The question is at which pressure the mean nearest-neighbour distance of LuIn2Bi2As (P-6m2) equals 2.710 Å, to within 0.001 Å. It is answered by LDA calculations carried out in VASP. Runs are available only at the following settings: 0, 0.5, 1 and 1.5 GPa.

The initial calculation at 1 GPa yields 2.717 Å. As pressure usually brings the atoms closer together, a value that is too high indicates on which side to continue. The next run uses 1.5 GPa and yields 2.709 Å. This meets the target within the tolerance, which concludes the search. An interpolated estimate for reaching exactly 2.710 Å is 1.438 GPa.